We want the pressure at which the minimum direct gap of BeO (wurtzite) comes to 8.6 eV, give or take 0.1 eV. Calculations with LDA in ABINIT should tell us. The settings available for runs are 0, 3, 6 and 12 GPa, and only those.

The first run, at 0 GPa, gives 8.0 eV. Run one was already at the end of the range, and the value was too low. That leaves one direction to go, so the next run used 6 GPa. Result: 8.3 eV. A linear estimate from the last two points puts the target near 12.0 GPa, so we run the closest setting, 12 GPa, and get 8.6 eV. Good enough: it is inside the tolerance band around 8.6 eV, so no further runs are needed.